Among 12 crystals that contain nitrogen, we seek a phonon-limited resistivity at 300 K of 32.5 μΩ cm, within 0.5 μΩ cm. Each trial is one r2SCAN calculation in the unnamed code.

Below, Drude plasma energy for each candidate, taken from earlier calculations.

| candidate | Drude plasma energy (eV) |
|---|---|
| TiVN (P4/nmm) | 4.83 |
| TiN (P6_3/mmc) | 5.62 |
| ZrTi2N (Cmmm) | 3.51 |
| TiN (NiAs type) | 4.63 |
| Zr3CN2 (P-3m1) | 7.14 |
| Hf3CN2 (P-3m1) | 7.51 |
| Ti3CN2 (P-3m1) | 6.56 |
| Sc2ZrN3 (P-3m1) | 4.91 |
| Sc2HfN3 (P-3m1) | 5.34 |
| TaNb2CN2 (Amm2) | 3.73 |
| Sc2TiN3 (P-3m1) | 4.40 |
| Nb2VCN2 (Amm2) | 3.35 |

Earlier results for crystals that contain nitrogen show that a higher Drude plasma energy mostly goes with a lower phonon-limited resistivity at 300 K. This guides the choice.

Candidate 1 is Sc2TiN3, which gives 24.1 μΩ cm. Too low, so the next pick has a lower Drude plasma energy: Nb2VCN2, 3.35 eV, giving 32.5 μΩ cm. This is the one looked for. It agrees with 32.5 μΩ cm within the tolerance.